This search looks among 15 films that contain chlorine for one whose electron affinity equals 1.318 eV, within 0.100 eV. Candidates are calculated one after the other with PBEsol in GPAW.

For each candidate, the mean nearest-neighbour distance is already known from previous calculations and is listed below.

```
candidate         crystal structure                               film  mean nearest-neighbour distance (Å)
Li3ICl2(110)                 I4/mmm                             13.7 Å                               2.5221
PbClF(100)                   P4/nmm                             10.2 Å                               2.5821
RbK5Cl6(010)                   C2/m                             13.4 Å                               3.0680
CuCl(110)               zinc blende                              9.4 Å                               2.2564
Rb2TiCl6(111)                 Fm-3m                             17.1 Å                               2.5829
Ba2PCl(11-20)                  R-3m                              4.6 Å                               2.9600
Na2CdCl4(010)                  Pbam                              5.9 Å                               2.5981
CsCl(110)                 CsCl type                             23.0 Å                               3.4992
Cd4AsPCl2(11-20)                  –             9 Å, As at the surface                               2.5088
Na3Li3I2Cl4(110)               P2/m                             10.4 Å                               2.4901
KTlCl2(10-10)                 P-3m1                             15.0 Å                               3.0285
Cs2TiCl6(111)                 Fm-3m                              5.9 Å                               2.6014
Cs5Br4Cl(100)                  I4/m                             11.3 Å                               3.4474
Si3GeCl(010)                      –  13 Å, H-capped, Cl at the surface                               2.2590
LiInAsCl(11-20)                 R3m                              8.4 Å                               2.4556
```

Previous results for films that contain chlorine point to a common trend, in which candidates with a larger mean nearest-neighbour distance mostly have a smaller electron affinity. This trend is used to pick the next candidate. Starting with CsCl(110), the calculated electron affinity is 0.919 eV. Since the value is too low, a candidate with a smaller mean nearest-neighbour distance is chosen next. This is Cs5Br4Cl(100), whose mean nearest-neighbour distance is 3.4474 Å, and its result is 1.365 eV. This value matches 1.318 eV within the tolerance, so this crystal is the one that was looked for.